**Tuning MgO (rock salt) to a set longitudinal speed of sound through the share of Mg replaced by Zn**

Search for MgO (rock salt): at what share of Mg replaced by Zn is the longitudinal speed of sound equal to 8.68 km/s, within 0.20 km/s? Each run is a PET-OMAD-S calculation in UPET 0.3.1. Runs are available only at 0, 25, 50, 75 and 100 %.

Run 1 at 0 % gives 9.66 km/s. The first run used the setting at the end of the range, and its value was too high. Only settings on one side remain. The next run uses 50 % and gives 7.65 km/s. The last two runs, joined by a straight line, point to about 24 %. The closest available setting is 25 %, which gives 8.55 km/s. This is within the tolerance. The search ends.